I search 11 crystals of three elements for a density of 15.778 g/cm³, allowing 0.400 g/cm³. One candidate at a time, I compute the density with r2SCAN in the unnamed plane-wave code.

The table lists the mean atomic mass, which I already have for all candidates.

```
candidate  structure  mean atomic mass (u)
HfMoC            R3m                 95.48
Pd4Te5Se3         R3                108.38
Al3SbAs2        P3m1                 58.76
BeCu3Te4       P-43m                 88.76
HfWC2           R-3m                 96.59
Ta5NbN3           Cm                115.52
Ta8BC3          P422                124.54
YNbO4         P4/nbm                 40.97
Cd2SnO4       spinel                 58.22
Nb4P3C          P3m1                 59.57
Al2GaAs3        P3m1                 58.08
```

Among crystals of three elements, a higher mean atomic mass has mostly gone with a higher density in earlier results, and this guides my choice. The first candidate is Pd4Te5Se3. Its density is 7.756 g/cm³. Since that falls short, I pick Ta8BC3, with the higher mean atomic mass of 124.54 u. Its result is 15.822 g/cm³. The result is within the tolerance, so this is the crystal I wanted.